Tuning the minimum optical phonon frequency of HfCoSi (half-Heusler) by pressure

I want to know at what pressure the minimum optical phonon frequency of HfCoSi (half-Heusler) comes to 209.38 cm⁻¹, within 1.00 cm⁻¹, and I determine this from PBEsol calculations run in Quantum ESPRESSO. I can run the calculation at 0, 3, 6 and 12 GPa and at no other setting.

My first setting was 0 GPa, which gives 195.92 cm⁻¹. I began at one end of the available settings. The value was too low, so the only settings left to try were on one side, and I continued with 6 GPa. It gave 209.21 cm⁻¹. That meets the target within tolerance. I ended the search after two runs.